In this example we had 10 crystals of space group I-42d and wanted to find one with a static permittivity of 15.93, within 0.40. We calculated the static permittivity with PBEsol in the unnamed code, one candidate at a time.

Before starting, we collected the band gap of every candidate from earlier calculations, as shown in the following table.

```
candidate  band gap (eV)
LiAlS2              3.37
CaLa2S4             1.93
NaAlS2              3.51
LiAlSe2             2.91
LiAlTe2             2.25
Ge2SiN4             2.56
AlCuS2              1.73
SnO2                2.36
LiAlO2              5.01
Ga2SiS              1.32
```

Among crystals of space group I-42d, a larger band gap had mostly gone together with a lower static permittivity in earlier results. This pattern helped us decide which candidate to try.

The search started with LiAlO2. The calculation gave 6.13.

This was too low, so next we chose a crystal with a smaller band gap: Ge2SiN4, whose band gap is 2.56 eV. It gave 11.12.

The last value was too low, so we looked for a smaller band gap. With 1.73 eV, AlCuS2 fit, and it gave 8.81.

The calculation for AlCuS2 moved away from the target. This went against the rule of thumb, so the band gap did not tell the whole story. The search continued. Since the value was too low, the next candidate needed a smaller band gap. We took Ga2SiS (1.32 eV), which gave 15.69.

Since this matched the target of 15.93 closely enough, we had found the crystal we wanted.